Target: change in volume per atom of 2.76 %, tolerance 0.20 %. Candidates: 13 chlorine-doped crystals. Method: MACE-MPA-0. Program: MACE. Calculations are made one candidate at a time. Values of distance to the site's neighbours for all candidates are available from earlier calculations and are given in the table.

```
candidate	crystal structure	defect	mean distance to neighbours (Å)
BaSrTi2O6	R3m	Cl-doped, cell of 30 atoms	2.46
AlInO3	R32	Cl-doped, cell of 40 atoms	2.35
Mg2Zn4SeS5	P3m1	Cl-doped, cell of 36 atoms	2.65
Cd3Hg3Se4S2	P3m1	Cl-doped, cell of 36 atoms	3.01
CsLaS2	R-3m	Cl-doped, cell of 28 atoms	3.14
Mg3TeSeS	Imm2	Cl-doped, cell of 30 atoms	2.85
InP	rock salt	Cl-doped, cell of 32 atoms	2.94
Mg2BiAsO6	Cmcm	Cl-doped, cell of 40 atoms	2.63
AlGaO3	Cm	Cl-doped, cell of 30 atoms	2.22
ZrHf5N6	P2/m	Cl-doped, cell of 24 atoms	2.47
ZnAlNO	Pmc2_1	Cl-doped, cell of 32 atoms	2.30
NbN	NiAs type	Cl-doped, cell of 36 atoms	2.43
OsS2	Pa-3	Cl-doped, cell of 48 atoms	2.44
```

Among chlorine-doped crystals, a larger distance to the site's neighbours has mostly gone with a smaller change in volume per atom in earlier results. The next candidate is chosen on this basis. For Cl-doped InP, the first crystal calculated, the change in volume per atom comes out as 1.33 %. Since the value falls short of the target, the search moves to a smaller distance to the site's neighbours. Cl-doped Mg2Zn4SeS5, at 2.65 Å, gives -0.39 %. Cl-doped Mg2Zn4SeS5 moves the result in the wrong direction. The rule based on distance to the site's neighbours does not hold in this case, and the search is continued. Since the value falls short of the target, the search moves to a smaller distance to the site's neighbours. Cl-doped ZnAlNO, at 2.30 Å, gives 4.19 %. The two most recent results, on a straight line, reach the target at a distance to the site's neighbours of approximately 2.41 Å. Calculated next: Cl-doped NbN (2.43 Å), with 2.88 %. The search is complete: the crystal sought has been identified after four runs.